Matching a set band gap within crystals that contain indium

Using r2SCAN0 in VASP, the band gap is calculated candidate by candidate until one of the 13 crystals that contain indium comes within 0.1 eV of 1.7 eV. The geometries come from an earlier relaxation with r2SCAN. The mean atomic mass is already known for every candidate and is listed below.

| candidate | mean atomic mass (u) |
|---|---|
| InAgSe2 (I-42d) | 95.16 |
| CuInS2 (I-42d) | 60.62 |
| GaIn4P5 (I-4) | 68.39 |
| InGaZnO4 (R3m) | 44.85 |
| In5Sb2As2P (R3m) | 99.84 |
| Al2GaInP4 (P-4m2) | 45.30 |
| Al3InAs4 (P-43m) | 61.93 |
| Ga5InP6 (P3m1) | 54.11 |
| Al3In5Te8 (C2) | 104.74 |
| InCuSeS (I2_12_12_1) | 72.35 |
| Ga5InAs6 (P3m1) | 76.08 |
| InGe4Bi3Te10 (Pm) | 128.24 |
| VInO4 (Cmcm) | 38.29 |

Within crystals that contain indium, earlier results point to a smaller band gap for those with a higher mean atomic mass, in most cases. This serves as a guide in the search. First in line is In5Sb2As2P, with a band gap of 0.5 eV. Too low. The search turns to Ga5InAs6, whose mean atomic mass of 76.08 u is lower, and finds 1.8 eV. The search ends here, since this crystal meets the target of 1.7 eV.